The question is which of 15 crystals of space group Immm has a density of 5.6 g/cm³, within 0.3 g/cm³. The density is calculated with SevenNet-0 in SevenNet, one candidate at a time. For all candidates, the mean atomic mass is known in advance:

| candidate | mean atomic mass (u) |
|---|---|
| SiGeSn2O8 | 38.8 |
| Sc3FeC4 | 29.8 |
| GeSn3O8 | 46.4 |
| Hf3C2N | 95.6 |
| YAl2N3 | 30.8 |
| Sc4InN5 | 36.5 |
| Y2TaN3O | 59.5 |
| TiNbV2O8 | 30.9 |
| HfSi2GeO8 | 36.3 |
| HfTiSi2O8 | 34.2 |
| Hf2TiC3 | 73.5 |
| CrMo2B12 | 24.9 |
| Hf2TiNb2N5 | 66.1 |
| Pd2Mo | 102.9 |
| Ti2CrN3 | 31.6 |

In crystals of space group Immm, as earlier results show, the density mostly rises with the mean atomic mass, being higher where the mean atomic mass is higher, and the choice follows this.

First, YAl2N3 is calculated, giving 4.7 g/cm³.

Since the result is too low, SiGeSn2O8 is taken next, with its higher mean atomic mass of 38.8 u. It gives 6.0 g/cm³.

A straight line through the last two results puts the target at a mean atomic mass of about 36.3 u. Of the crystals left, HfSi2GeO8 comes nearest, at 36.3 u, and gives 6.2 g/cm³.

The rule of thumb fails for HfSi2GeO8, whose result moved away from the target, so more than the mean atomic mass is at work. The search goes on. Since the result lies above the target, the next candidate should have a lower mean atomic mass. The choice is TiNbV2O8 (30.9 u), giving 4.7 g/cm³.

Drawn through the last two results, a straight line meets the target at a mean atomic mass of about 34.1 u. Nearest among those left is HfTiSi2O8, at 34.2 u. It yields 5.8 g/cm³.

The result meets the target of 5.6 g/cm³ within the tolerance, so this is the crystal sought.